It is asked at which strain along [100] under uniaxial stress the density of Ni2Pt2Si3Ge (Pm) reaches 9.677 g/cm³, within 0.005 g/cm³. The question is answered by calculations with PBE in VASP. The settings open to calculation are restricted to -1.5, -0.75, 0, +0.75 and +1.5 %.

The search is begun at 0 %, where 9.725 g/cm³ is obtained.

Because the current result is too high and stretching a crystal usually lowers its density, the search proceeds to +1.5 %. The value found there is 9.676 g/cm³.

The deviation from the target of 9.677 g/cm³ is within the tolerance, so the search stops here, after two runs in all.

Interpolation between the runs places the exact value of 9.677 g/cm³ at about +1.469 %.